Among 13 crystals that contain sodium, one with a band gap of 4.5 eV, within 0.2 eV, was sought. The band gap was calculated for one candidate at a time with GPAW 26.7.0 at the PBE level. The mean atomic mass, already known for each candidate, is listed in the following table.

\begin{tabular}{lrr}
\hline
candidate & structure & mean atomic mass (u) \\
\hline
Na2TaNbO6 & R-3 & 41.6 \\
Ba2NaLiAs2 & P-62m & 75.7 \\
KNaLa2Ti4O12 & Imm2 & 36.2 \\
Na4Br3F & Pm-3m & 43.8 \\
Na2GeSnO4 & P-6m2 & 37.7 \\
NaBiSe2 & Imma & 97.5 \\
Na2OsSe4 & P-62m & 78.9 \\
NaPbI3 & cubic perovskite & 122.2 \\
Na3LiBrCl3 & R3m & 32.8 \\
NaBiSe2 & P4/mmm & 97.5 \\
Na2AgAuTeSe & Pmm2 & 92.9 \\
NaBr & rock salt & 51.4 \\
RbNa3Mg4F12 & Im-3m & 24.0 \\
\hline
\end{tabular}

Since, for crystals that contain sodium, a higher mean atomic mass has mostly been accompanied by a smaller band gap in earlier results, candidates are chosen with this in view. The first candidate was Ba2NaLiAs2, for which a band gap of 0.7 eV was obtained. Since the last result was too low, a candidate with a lower mean atomic mass was taken. For Na3LiBrCl3 (32.8 u), 4.5 eV was obtained. This crystal is therefore the one that was sought, and the search is ended.